I wanted to find the biaxial strain in the (0001) plane at which MoSeS (P3m1) has a density of 6.143 g/cm³, give or take 0.007 g/cm³, and used PET-OMat-S+D3(BJ) in UPET 0.3.1 to get there. Keep in mind that I can only compute at -0.5, 0, +0.5 and +1 %.

First I tried 0 %. That gives 6.185 g/cm³. The result so far is too high, and stretching a crystal usually lowers its density. That points to +0.5 %, and the run there gave 6.138 g/cm³. Since this is within the tolerance, I ended the search here. I'd expect exactly 6.143 g/cm³ at around +0.447 %, interpolating between the runs.